### Search among crystals of space group R3m that contain nitrogen for a given density

Sought among 9 crystals of space group R3m that contain nitrogen: a density of 5.26 g/cm³, within 0.10 g/cm³. Candidates are calculated one at a time with LDA in SIESTA.

Candidates and their known mean atomic mass:

| candidate | mean atomic mass (u) |
|---|---|
| Ga5As4N | 66 |
| GaInSbN | 80 |
| HfTaCN | 96 |
| MgSnN2 | 43 |
| TiMoCN | 42 |
| ZrTiN2 | 42 |
| Al2PN | 25 |
| AlGa4P3N2 | 43 |
| Zr2BrN2Cl | 54 |

Among crystals of space group R3m that contain nitrogen, those with a higher mean atomic mass have mostly had a higher density in earlier results, which guides the search. Starting with AlGa4P3N2: density 4.41 g/cm³. Since the result falls short, the next pick has a higher mean atomic mass: Zr2BrN2Cl at 54 u, yielding 5.22 g/cm³. Close enough to 5.26 g/cm³, so this is the crystal sought.